## Lattice parameter a of InP (wurtzite) as a function of share of P replaced by Sb

Here the lattice parameter a of InP (wurtzite) should come out at 4.2549 Å, within 0.0100 Å. The unknown is the share of P replaced by Sb. We search for it with r2SCAN runs in the unnamed plane-wave code. The available settings are 0, 5.56, 12.5 and 25 %. No others can be run.

To begin, we take 5.56 %. This yields 4.1932 Å. This falls short of the target. One result alone does not show the direction, so the next run is at 12.5 %. It returns 4.2246 Å.

On a straight line through the last two results, the target lies at about 19.2 %. At 25 %, the nearest available setting, we get 4.2768 Å. The target of 4.2549 Å lies between the results for 12.5 % and 25 %. These are neighbouring settings. Neither result is within the tolerance. The closest is 25 %, at 4.2768 Å. A straight line between the two reaches the target at about 19.8 %.